Among 9 crystals of space group Cmcm, we look for one with a mean nearest-neighbour distance of 2.594 Å ± 0.040 Å. Candidates are calculated one by one with PBE in VASP. Known values of mean atomic mass for all candidates:

```
candidate  mean atomic mass (u)
Li2AgAs                   49.17
MgTi2O4                   26.29
CsNaCl2                   56.70
ScSi                      36.52
NiB                       34.75
Li2AgBi                   82.68
Li2AgSb                   60.88
AuPdSi2                   89.89
MgTi2O5                   25.00
```

The choice follows a trend from earlier results for crystals of space group Cmcm: where the mean atomic mass is higher, the mean nearest-neighbour distance is mostly larger as well.

We begin with MgTi2O5. Its mean nearest-neighbour distance comes out as 1.900 Å. The result lies below the target. A crystal with a higher mean atomic mass comes next, Li2AgSb (60.88 u), and gives 2.786 Å. A straight line through the last two results puts the target at a mean atomic mass of about 53.10 u. Of the remaining candidates, CsNaCl2 comes nearest (56.70 u) and gives 2.953 Å. The rule of thumb fails for CsNaCl2, whose result is further from the target. Since the mean atomic mass does not tell the whole story, the search continues. Since the value exceeds the target, we pick ScSi, with a lower mean atomic mass of 36.52 u. Its result is 2.606 Å. This is the crystal the search was looking for. It took four runs.